The question is which of 14 crystals of space group R3m has a volume per atom of 22.5 Å³, within 0.8 Å³. The volume per atom is calculated for one candidate at a time with PBEsol in VASP 6.6.1.

Here is the mean atomic mass of every candidate, which is already available.

| candidate | mean atomic mass (u) |
|---|---|
| Sr3TiMoO8 | 41 |
| Mn3PO7 | 28 |
| ZnHg2PbS4 | 100 |
| AgGaS2 | 60 |
| ZnSnO3 | 46 |
| ZnAlSbS | 62 |
| Ti3NbCo8 | 59 |
| CdTe | 120 |
| LiAuI2 | 114 |
| ScAgTe2 | 102 |
| BiSbSe3 | 114 |
| AlIn4P5 | 64 |
| CuAsSe2 | 74 |
| Si6Ge7Sn | 57 |

Among crystals of space group R3m, the earlier results show a trend: a higher mean atomic mass mostly comes with a larger volume per atom. This tells us where to look.

The first candidate, Sr3TiMoO8, gives 14.8 Å³. That is too low, so the next candidate should have a higher mean atomic mass: CuAsSe2, with 74 u. It gives 23.1 Å³. So this is the one, and the search ends after two runs.